Which of 11 crystals that contain arsenic has an effective electron mass of 0.45 mₑ, within 0.02 mₑ? Candidates are calculated one at a time with SCAN in VASP 6.6.1.

The following minimum direct gaps come from earlier calculations on the candidates.

```
candidate   structure  minimum direct gap (eV)
Al2BAsP2        I-4m2                      1.1
GaIn4AsP4        Imm2                      0.8
Ga2BSbAs2        P3m1                      0.9
AlGa2As2P        P3m1                      1.3
Na2Be2SbAs      P-6m2                      1.4
SrNbAsO6         P312                      2.8
ZnBeSn2As4      I-42m                      0.4
K2Be2SbAs       P-6m2                      1.0
Al2SbAs         P-4m2                      1.0
Al4SbAs3        P-43m                      1.0
AlGaInAs3        P3m1                      0.4
```

Earlier results for crystals that contain arsenic indicate that those with a larger minimum direct gap mostly have a larger effective electron mass, and the search uses this. Run 1: AlGa2As2P, giving 0.08 mₑ. Too low. A candidate with a larger minimum direct gap is next, SrNbAsO6 (2.8 eV), which gives 0.71 mₑ. Too high. A candidate with a smaller minimum direct gap is next, Na2Be2SbAs (1.4 eV), which gives 0.46 mₑ. This crystal is the one sought, and the search ends.